Goal: a volume per atom of 30.9 Å³ for HgSnTeSe (Pmm2), within 0.1 Å³, set by strain along [010] under uniaxial stress. All runs are PET-OMat-S calculations in UPET 0.3.1. The available settings are limited to 0, +1.5, +3 and +4.5 %. No other values can be run.

Starting at 0 % gives 30.2 Å³. The value is too low. Since stretching a crystal usually gives it more volume, the next run uses +3 %, which gives 30.6 Å³.

From a straight line through the last two points, the target lies near +5.2 %. At +4.5 %, the nearest setting, the result is 30.9 Å³. The target is met within the tolerance, which ends the search.